The following runs, performed with PBEsol in VASP, seek the share of Ta replaced by Nb that brings the formation energy of Ta2O5 (Cm) to -2.875 eV/atom, with a tolerance of 0.007 eV/atom. Calculations are available only at the following settings: 0, 33.3, 66.7, 83.3 and 100 %.

The initial setting is 66.7 %, and the corresponding result is -2.780 eV/atom.

This is above the target. Since a single run does not show which direction to take, a second run is made at 0 %. It gives -2.874 eV/atom. This lies within the tolerance around the target of -2.875 eV/atom, and the search ends after two runs.